Which of 12 crystals that contain lithium has a bulk modulus of 58.77 GPa, within 5.00 GPa? We calculate the bulk modulus one candidate at a time with r2SCAN in the unnamed plane-wave code. Here is the volume per atom of each candidate, taken from earlier calculations.

| candidate | volume per atom (Å³) |
|---|---|
| LiIn2BiSeS (Imm2) | 28.679 |
| LiIn2BiS2 (I-4m2) | 27.306 |
| LiBi (P4/mmm) | 23.888 |
| LiPt8 (I4/mmm) | 14.821 |
| Li2NbSbO6 (R-3) | 10.475 |
| LiTaNbAgO6 (R3) | 11.624 |
| Li2YB2C (I4/mmm) | 12.905 |
| LiAlO2 (P4_12_12) | 10.390 |
| LiZnAs (half-Heusler) | 17.159 |
| Li2HgSiTe4 (I-42m) | 30.593 |
| LiAg (CsCl type) | 15.493 |
| LiMg7 (P-6m2) | 22.129 |

In crystals that contain lithium, a lower bulk modulus mostly goes with a larger volume per atom, according to earlier results. This guides the search.

We calculate LiIn2BiSeS first and get 34.97 GPa.

Since the result is too low, the next candidate has a smaller volume per atom: LiBi, at 23.888 Å³, giving 37.54 GPa.

That falls short. A smaller volume per atom should help, so we take LiMg7 with 22.129 Å³. It yields 36.16 GPa.

LiMg7 does not follow the rule of thumb and lands further off. The volume per atom is not the whole story. We go on. Since the result is too low, the next candidate has a smaller volume per atom: LiZnAs, at 17.159 Å³, giving 61.11 GPa.

The result meets the target of 58.77 GPa, so this is our crystal.